Finding a crystal with a given band gap among crystals that contain magnesium

Here we search for a band gap of 1.9 eV, within 0.1 eV, among 10 crystals that contain magnesium. Candidates are calculated one at a time with PBE+rVV10L in VASP. All calculations start from structures relaxed beforehand with PBEsol.

We already know the mean atomic mass of all candidates. They are listed below.

| candidate | structure | mean atomic mass (u) |
|---|---|---|
| MgCoPt2O4 | P2/m | 67.2 |
| MgInSe2I | P2/m | 84.8 |
| MgZn3Cd4Te8 | I-4m2 | 105.7 |
| MgInTe2I | P2/m | 104.2 |
| MgCdTe2 | P-4m2 | 98.0 |
| Mg4TeSe2S | Pm | 51.9 |
| MgNi2Sn | Heusler | 65.1 |
| Mg2ZnO3 | P-3m1 | 27.0 |
| MgTiO3 | R-3 | 24.0 |
| Mg2As2O7 | C2/m | 28.2 |

Earlier results for crystals that contain magnesium show that those with a higher mean atomic mass mostly have a smaller band gap. We use this to guide the choice.

For Mg2ZnO3, our first candidate, the calculation gives 3.1 eV.

Too high. Next is Mg4TeSe2S, whose mean atomic mass is higher, at 51.9 u. Its result is 2.0 eV.

That is close enough to the target of 1.9 eV, so the search ends with this crystal after two runs.